**A search over crystals of space group R-3 for a chosen value of band gap**

Among 8 crystals of space group R-3, we look for one with a band gap of 0.886 eV, within 0.100 eV. The band gap is calculated with LDA in SIESTA for one candidate after another. The crystal structures used here had been relaxed beforehand with PBEsol.

The table below lists the mean atomic mass of each candidate, which is already known.

```
candidate  mean atomic mass (u)
MgSnB2O6                   26.1
SrSnB2O6                   32.4
GaInO3                     46.5
NbVIn2O6                   46.9
CrCdF6                     34.8
Li2TaNbO6                  38.4
CaSnB2O6                   27.6
TiZnO3                     32.2
```

Earlier results for crystals of space group R-3 show that those with a higher mean atomic mass mostly have a smaller band gap. We use this to guide the choice. The search opens with CaSnB2O6. Its band gap is 3.798 eV. Since we are above the target, we choose a crystal with a higher mean atomic mass. GaInO3, at 46.5 u, gives 1.669 eV. The value lies above the target. Moving to a higher mean atomic mass, we calculate NbVIn2O6, whose mean atomic mass is 46.9 u, and get 0.000 eV. The search stops here without finding the crystal. The rule we followed, together with what we have computed, points to a mean atomic mass between 46.5 u and 46.9 u, but no candidate left to try has a value there. Of the crystals examined, GaInO3 came nearest, with 1.669 eV.